TiAl10W (P312): biaxial strain in the (0001) plane for a specified density

This search finds the biaxial strain in the (0001) plane for which TiAl10W (P312) reaches a density of 4.44 g/cm³, with a tolerance of 0.01 g/cm³. Runs use PBEsol in the unnamed plane-wave code. The available settings are limited to 0, +0.5, +1 and +1.5 %. No other values can be run.

The first run, at 0 %, gives 4.47 g/cm³. Stretching a crystal usually lowers its density. As the value is too high, +0.5 % is the next setting to try. It gives 4.43 g/cm³. At +0.5 %, with 4.43 g/cm³, the target of 4.44 g/cm³ is met. The search took two runs. By interpolation, the setting for exactly 4.44 g/cm³ is about +0.375 %.